The task: find the strain along [100] under uniaxial stress that gives VFeN2 (P-4m2) a maximum atomic spin moment of 0.295 μB, within 0.004 μB. We calculate with PBEsol in Quantum ESPRESSO. Our data set gives results at -3, -2, -1 and 0 % only.

The first run, at 0 %, gives 0.317 μB.

The first run used a setting at one end of the range and gave a value that is too high. Only settings on one side remain. The next run therefore uses -2 %, which gives 0.263 μB.

We draw a straight line through the last two results. It hits the target near -0.8 %. We run at -1 %, the closest setting, and get 0.294 μB.

This lies within the tolerance of the target, so the search ends.